My aim was to find a crystal among 9 crystals of space group Cm with a band gap of 1.608 eV, allowing a deviation of 0.050 eV. Each candidate was calculated separately with PBE+D3 in GPAW 26.7.0. All structures were taken from an earlier relaxation with PBEsol. The table below lists the mean atomic mass of each candidate, which was already known.

| candidate | mean atomic mass (u) |
|---|---|
| Ga4AsP3 | 55.84 |
| MgIn2Sb | 93.93 |
| Zn4Be2Te2Se3S | 66.98 |
| AlGa2P3 | 43.23 |
| In4AsP3 | 78.39 |
| Al2Ga3Sb5 | 87.19 |
| BiSbTe2Se | 132.98 |
| AlGaInP3 | 50.74 |
| Al4AsP3 | 34.47 |

Among crystals of space group Cm, a higher mean atomic mass mostly goes with a smaller band gap, according to earlier results. This helped me decide which candidate to try. I began the search with BiSbTe2Se and obtained 0.177 eV. The value was too low. I therefore picked Zn4Be2Te2Se3S, with a lower mean atomic mass of 66.98 u, and got 1.073 eV. Because the result was too low, I looked for a lower mean atomic mass and chose AlGa2P3 at 43.23 u. I got 1.610 eV. So this is the crystal I was searching for, and I stopped at this point.